The pressure that gives HfC (rock salt) a chosen transverse speed of sound

The target is a transverse speed of sound of 3.94 km/s for HfC (rock salt), within 0.01 km/s. The setting to vary is pressure. Each run uses PBEsol in VASP. The settings at which a calculation may be performed are restricted to 0, 4, 8 and 12 GPa.

Start at 0 GPa. The result is 3.88 km/s. The first run used a setting at one end of the range. Its result was too low. Only settings on one side remain. The next run uses 8 GPa. It gives 3.95 km/s. The value is close enough to the target. No further runs are needed. For exactly 3.94 km/s, interpolation between the runs gives about 6.86 GPa.